Searching crystals of three elements for a target longitudinal speed of sound

The goal is a longitudinal speed of sound of 2.7 km/s, within 0.2 km/s, among 12 crystals of three elements. Each candidate is calculated in turn, using PBEsol in GPAW. For each candidate, the volume per atom from earlier calculations is as follows.

```
candidate         structure  volume per atom (Å³)
In2AsN                P-4m2                  21.0
Zn2TeS                 P3m1                  23.3
FeTeS                Pmn2_1                  16.6
Li6SbAs              P4/mmm                  15.8
CsGaS2                 C2/c                  30.3
BBiO4                   I-4                  13.7
MgGeN2                  R3m                  12.0
ZrZn2Ga              P4/mmm                  16.0
BSbO4              I4_1/amd                   9.0
CaMg2P2               P-3m1                  21.2
SrGeO3     cubic perovskite                  11.1
Al4AsP3                Amm2                  21.1
```

Among crystals of three elements, a larger volume per atom has mostly gone with a lower longitudinal speed of sound in earlier results, and the search uses this as a guide.

1. The first candidate is CaMg2P2, with a longitudinal speed of sound of 7.1 km/s.
2. Too high. Moving to a larger volume per atom, we try CsGaS2 (30.3 Å³) and get 2.7 km/s.

With this result, the crystal that was looked for is found after two runs.